For AlIn2As3 (P3m1), the question is which strain along [11-20] under uniaxial stress yields a density of 4.81 g/cm³, within 0.01 g/cm³. The answer is sought through PBE calculations performed with CP2K. The runs were restricted to -3.6, -2.4, -1.2 and 0 %, and no other settings can be evaluated.

A first calculation is made at -3.6 %, with the result 4.91 g/cm³. At this stage the result is too high. It is known that stretching a crystal usually lowers its density. The search therefore moves to -1.2 %, where the value is 4.85 g/cm³. From the last two runs, a linear estimate puts the target at approximately +0.4 %. The nearest setting that can be used is 0 %, which gives 4.82 g/cm³. With this result inside the tolerance, the search stops.